## Screening crystals that contain tellurium for a target minimum direct gap

The goal is a minimum direct gap of 2.976 eV, with a tolerance of 0.060 eV. We go through 9 crystals that contain tellurium one at a time and calculate the minimum direct gap with HSE06@PBE in GPAW. All calculations use structures relaxed beforehand with r2SCAN. The mean atomic mass of each candidate is already known and appears in the table below.

| candidate | mean atomic mass (u) |
|---|---|
| La2BeSb2Te (P-6m2) | 110 |
| LiBiTeO6 (Imma) | 49 |
| ZnTeO4 (P2/c) | 43 |
| Zn3Te2S (Cmc2_1) | 81 |
| Cd5HgTe6 (Cm) | 127 |
| ZnCd3Te2Se2 (Cm) | 102 |
| MgSnTeSe (Ima2) | 87 |
| Pb3Te2Se (P-3m1) | 159 |
| ZnCd3Te2Se2 (Amm2) | 102 |

Earlier results for crystals that contain tellurium show that those with a higher mean atomic mass mostly have a smaller minimum direct gap. This guides the choice of the next candidate. For the first candidate, ZnCd3Te2Se2 (Cm), the calculation yields a minimum direct gap of 1.182 eV. Too low, so we turn to ZnTeO4, whose mean atomic mass of 43 u is lower. It gives 2.998 eV. The search therefore ends with this crystal as the one sought.